## Pressure needed for AlBN2 (P3m1) to reach a target minimum direct gap

The objective was a minimum direct gap of 5.24 eV (tolerance 0.01 eV) for AlBN2 (P3m1), adjusted through the pressure. Runs were done in Quantum ESPRESSO with PBEsol. No runs could be made outside the settings 0, 2, 4 and 8 GPa.

The starting point was 0 GPa. The result was 4.99 eV. The search started from an end setting, where the value was found to be too low. This left settings on one side only. 2 GPa followed and yielded 5.05 eV. A straight line through the last two runs reached the target at about 8.3 GPa. The nearest available setting was 8 GPa, which gave 5.24 eV. This was within the tolerance, and the search ended after three runs.